### Finding the biaxial strain in the (0001) plane that gives CdZnS2 (P3m1) a chosen mean nearest-neighbour distance

Using PET-OMAD-S+D3(BJ) in UPET, we look for the biaxial strain in the (0001) plane at which CdZnS2 (P3m1) has a mean nearest-neighbour distance of 2.371 Å, give or take 0.001 Å. Calculations are available only at the following settings: -2, -1, 0, +1 and +2 %.

Our first setting is 0 %. The result is 2.362 Å. The current value is too low. Since stretching a crystal usually moves its atoms apart, the next setting has to lie on the side that corrects this, which is +2 %. It gives 2.375 Å.

A straight line through the last two runs reaches the target at about +1.4 %. The nearest setting available is +1 %, which gives 2.369 Å. No available setting meets the tolerance. The neighbouring settings +1 % and +2 % bracket the target of 2.371 Å, yet both miss it. Of these, +1 % comes closest with 2.369 Å. Interpolating linearly between their results puts the target at about +1.3 %.